How the biaxial strain in the (001) plane sets the volume per atom of Sr3Ti2RuO9 (P4/mmm)

We set out to find which biaxial strain in the (001) plane gives Sr3Ti2RuO9 (P4/mmm) a volume per atom of 12.136 Å³, within 0.020 Å³, by calculating with r2SCAN in the unnamed plane-wave code. Any answer has to come from a short list, since runs are available at 0, +0.75, +1.5 and +2.25 % and nowhere in between.

The opening run is made at 0 % and returns 12.001 Å³. So far the value is too low. Since stretching a crystal usually gives it more volume, the next setting to try is +0.75 %, which gives 12.132 Å³. The result is within the tolerance, so the search finishes after two runs.